For CaMg2BiP (P3m1), we search for the biaxial strain in the (11-20) plane that gives a density of 4.047 g/cm³ within 0.010 g/cm³. The calculations use LAK in VASP 6.6.1. Only the settings 0, +1.2, +2.4 and +3.6 % are open to calculation.

At 0 %, the first run yields 4.188 g/cm³. So far the result is too high, and stretching a crystal usually lowers its density. The search therefore continues with +1.2 % and obtains 4.120 g/cm³. From a linear estimate through the last two runs, the target lies at about +2.5 %. The closest setting we can use is +2.4 %, which gives 4.049 g/cm³. The value falls within the tolerance, and the search concludes here.